The pressure at which the volume per atom of AlIn2AsP2 (P3m1) reaches 24.476 Å³ within 0.030 Å³ is sought. It is determined by PBE+D4 calculations with CP2K. Calculations can be carried out only at 0, 0.5, 1 and 2 GPa.

The calculation at 1 GPa yields 24.410 Å³. It is known that pressure lowers the volume per atom. With the current value too low, 0 GPa was therefore chosen next, and 24.762 Å³ was obtained. The results at 0 GPa and 1 GPa bracket the target. The next run, at 0.5 GPa, gives 24.583 Å³. No setting meets the target. The target of 24.476 Å³ lies between the results for the neighbouring settings 0.5 GPa and 1 GPa, but neither result is within the tolerance. The closest is 1 GPa, with 24.410 Å³. A straight-line interpolation between the two reaches the target at about 0.81 GPa.